# Screening crystals of space group C2/m for a desired Debye temperature

This search covers 11 crystals of space group C2/m. The target is a Debye temperature of 570.3 K, within 10.0 K, calculated with SevenNet-l3i5 in SevenNet for one candidate at a time.

Each candidate's mean atomic mass is known beforehand and given in the table.

```
candidate      mean atomic mass (u)
AgIrRu2                         126
ZrTi2TaN4                        53
La2ScInO6                        53
NiPt2Ir2                        167
Sc3In2N5                         43
TaNbC2                           74
NaZr2BiO6                        51
Ni2PdPt                         105
Pb2SeS                          131
ZrHfCo2Ni2Si4                    62
W2Mo5                           121
```

Earlier results for crystals of space group C2/m show that those with a higher mean atomic mass mostly have a lower Debye temperature. This guides the choice of candidates.

The first candidate is Pb2SeS, whose Debye temperature comes out as 187.8 K. The value lies below the target. The next candidate has a lower mean atomic mass: Sc3In2N5, at 43 u, which gives 572.6 K. This matches the target of 570.3 K within the tolerance, so the search is complete.